Which of the films that contain aluminium reaches a target band gap

We search 10 films that contain aluminium for one with a band gap of 1.6 eV within 0.1 eV, calculating the band gap with PBEsol in GPAW for one candidate at a time. Earlier calculations provide the mean nearest-neighbour distance for every candidate, as the following table shows.

| candidate | crystal structure | film | mean nearest-neighbour distance (Å) |
|---|---|---|---|
| Al6As5P(010) | Cm | 18.0 Å | 2.417 |
| YAl(110) | CsCl type | 12.6 Å | 3.073 |
| Al2AsP(11-20) | P3m1 | 9.8 Å | 2.369 |
| AlGa2SbAs2(100) | Imm2 | 6.2 Å | 2.501 |
| Al3Cu(10-10) | P-3m1 | 4.8 Å | 2.554 |
| Al5InAs6(010) | Cm | 6.1 Å | 2.466 |
| AlN(10-10) | wurtzite | 8.1 Å | 1.829 |
| Al3Co2(100) | C2/m | 3.7 Å | 2.356 |
| Al3GaS6(010) | Cm | 5.4 Å | 2.236 |
| Al2Ru(001) | Fddd | 8.8 Å | 2.559 |

In earlier results for films that contain aluminium, the band gap is mostly smaller where the mean nearest-neighbour distance is larger. This guides which candidate we examine next.

A first calculation for Al2Ru(001) gives 0.0 eV. Since the result is too low, the next candidate has a smaller mean nearest-neighbour distance. For Al3GaS6(010) (2.236 Å), we obtain 1.7 eV. This crystal is the one sought, and the search ends.